**Search over biaxial strain in the (0001) plane for a set volume per atom in Cd2SeS (P3m1)**

This entry looks for the biaxial strain in the (0001) plane at which Cd2SeS (P3m1) has a volume per atom of 28.07 Å³, within 0.04 Å³. The runs use SevenNet-l3i5 in SevenNet 0.13.0. The settings that can be computed are 0, +0.75, +1.5 and +2.25 %.

The first run, at +2.25 %, gives 28.76 Å³.

The last result was too high. The choice of the next setting follows from the fact that stretching a crystal usually gives it more volume. That setting is +1.5 %. It yields 28.53 Å³.

By a straight line through the last two results, the target lies at about 0.00 %. 0 % is the nearest setting that can be used. It gives 28.06 Å³.

That meets the target. The answer is 0 %, with 28.06 Å³.